Search for the pressure that gives TaNbO4 (Cmmm) a target mean nearest-neighbour distance

At which pressure does TaNbO4 (Cmmm) have a mean nearest-neighbour distance of 2.005 Å? A deviation of up to 0.002 Å is accepted. The search uses SevenNet-0 calculations run in SevenNet. Only the settings 0, 3, 6, 9 and 12 GPa are available for runs.

The search starts at 0 GPa. The result is 2.025 Å. The current value is too high. It is known that pressure usually brings the atoms closer together. The next setting is chosen on that basis. The run uses 6 GPa. It gives 2.008 Å. The last step went the right way but not far enough. The next run is at 9 GPa, further on. It gives 2.000 Å. Between 6 GPa and 9 GPa there is no further setting. Their results enclose the target of 2.005 Å. Each result is outside the tolerance. The nearest is 6 GPa. It gives 2.008 Å. The target would be reached at about 7.1 GPa on a straight line.